MACE-MPA-0 calculations in MACE locate the biaxial strain in the (001) plane that gives CrGe (P2_13) a density of 7.828 g/cm³, within 0.020 g/cm³. The setup permits calculations at -3, -2, -1 and 0 % and at no other settings.

Starting at 0 %, the result is 7.519 g/cm³. The current result is too low, and stretching a crystal usually lowers its density. The search therefore tries −2 % next and obtains 7.720 g/cm³. From the last two runs, a linear estimate gives about −3.1 %. The closest setting is −3 %, and it gives 7.821 g/cm³. This lies within the tolerance around the target of 7.828 g/cm³, so the search stops after three runs.